**Finding a wanted bulk modulus among crystals of space group I-4m2 that contain antimony**

Calculations with LDA in CP2K are run on 11 crystals of space group I-4m2 that contain antimony, one after the other, until one has a bulk modulus of 56.4 GPa within 0.8 GPa.

The mean nearest-neighbour distance of each candidate is known from earlier calculations:

\begin{tabular}{lr}
\hline
candidate & mean nearest-neighbour distance (Å) \\
\hline
Ga5In3Sb8 & 2.67 \\
B3SbAs2 & 2.10 \\
GaIn2Sb3 & 2.72 \\
Al2InSbP2 & 2.45 \\
Al2GaSb3 & 2.63 \\
Al2InSb3 & 2.67 \\
Ga2InSb3 & 2.66 \\
AlGa2Sb3 & 2.63 \\
In3SbAs2 & 2.66 \\
In2BSb3 & 2.57 \\
Al3SbAs2 & 2.49 \\
\hline
\end{tabular}

The choice is guided by earlier results for crystals of space group I-4m2 that contain antimony. In these, the bulk modulus is mostly lower where the mean nearest-neighbour distance is larger. GaIn2Sb3 is calculated first. The bulk modulus is 48.9 GPa. The value is below the target, so we pick a smaller mean nearest-neighbour distance. In3SbAs2 has 2.66 Å and gives 54.4 GPa. Too low. Next is Al2GaSb3, whose mean nearest-neighbour distance is smaller at 2.63 Å. The result is 56.4 GPa. This is the crystal sought. The search ends after three runs.